**The density of Mg3NF3 (Pm-3m) as a function of biaxial strain in the (111) plane: locating a target value**

For Mg3NF3 (Pm-3m), we look for the biaxial strain in the (111) plane that gives a density of 3.07 g/cm³, accepting a deviation of 0.01 g/cm³. The runs are done with UPET 0.3.1 at the PET-OMAD-S level. Each run must use one of the settings -1.2, 0, +1.2 and +2.4 %. Other settings are not available.

We start at 0 % and obtain 3.18 g/cm³. Known from physics: stretching a crystal usually lowers its density. With the current value too high, the search moves to +2.4 % and obtains 3.07 g/cm³. Since this value is within the tolerance, we stop here, after two runs.